At which biaxial strain in the (0001) plane does the minimum direct gap of AlGaIn2P4 (R3m) come to 1.131 eV, within a tolerance of 0.010 eV? This is established through calculations with r2SCAN using VASP 6.6.1. Results can be obtained at -1.6, -0.8, 0, +0.8 and +1.6 %, and at no other settings.

A first calculation is carried out at 0 % and returns 1.253 eV.
This value is too high, and a single run does not indicate in which direction to proceed. A second run is therefore made at -1.6 %, giving 1.364 eV.
Drawing a straight line through the two most recent runs gives an estimate of about +1.76 %. Of the available settings, +1.6 % lies nearest, and the run there gives 1.126 eV.
The value falls within the accepted tolerance, which brings the search to an end after three runs.